The biaxial strain in the (010) plane is varied until the mean nearest-neighbour distance of SiGe2 (C2/m) lies within 0.001 Å of 2.395 Å. The mean nearest-neighbour distance is obtained with PBEsol in GPAW. Only the settings -0.5, 0, +0.5 and +1 % are available for calculation.

Run 1 is at 0 % and gives 2.401 Å. The search has so far given a value that is too high. We used the fact that stretching a crystal usually moves its atoms apart to choose the next setting. That setting is −0.5 %. The result is 2.395 Å. This is within the tolerance. The search is complete.